Adjusting the strain along [1-100] under uniaxial stress to set the band gap of La2SO2 (P-3m1)

We look for the strain along [1-100] under uniaxial stress that brings the band gap of La2SO2 (P-3m1) to 3.22 eV, with a tolerance of 0.01 eV. The calculations use MS2 as implemented in VASP 6.6.1. We used crystal structures relaxed earlier with r2SCAN. We can run calculations at -3, -2, -1 and 0 %, and at no other settings.

At 0 %, the starting point, the result is 3.28 eV.

With the first run already at an end of the range and its value too high, there was just one direction left to go. Moving that way to −1 % gave 3.25 eV.

From a linear estimate based on the last two runs, the target lies at about −2.0 %. Running at −2 %, the nearest available setting, yields 3.22 eV.

With the result inside the tolerance around the target of 3.22 eV, the search is complete.